We search 13 crystals of space group P3m1 that contain nitrogen for one with a shear modulus of 25 GPa, allowing 5 GPa either way. Each candidate is calculated on its own, with PET-OMAD-S in UPET. Earlier calculations give us the formation energy of every candidate, listed here:

```
candidate   formation energy (eV/atom)
Zr5HfCN5                         -1.83
ZrTiNbN3                         -1.69
CdSiN2                           -0.24
Al2GaIn3N6                       -0.50
Ga2In4Sb5N                        0.07
HfTiVN3                          -1.66
Ga2InSbN2                        -0.25
Ga3SbPN                          -0.03
CsAu3IN                           0.10
In6AsPN4                          0.08
GaIn4As3N8                        0.28
Al2Ga4P3N3                       -0.48
TaNbVN3                          -1.33
```

To choose well, we use what earlier results show for crystals of space group P3m1 that contain nitrogen, namely that a higher formation energy mostly comes with a lower shear modulus.

We begin with Ga2In4Sb5N, and the result is 13 GPa. To bring the value up, we go to a crystal with a lower formation energy: CdSiN2, at -0.24 eV/atom. This gives 67 GPa. With a straight line through the last two results, the target should be at a formation energy of about 0.00 eV/atom. Nearest to that among the rest is Ga3SbPN, at -0.03 eV/atom, which gives 25 GPa. That is the crystal we wanted. The search ends here.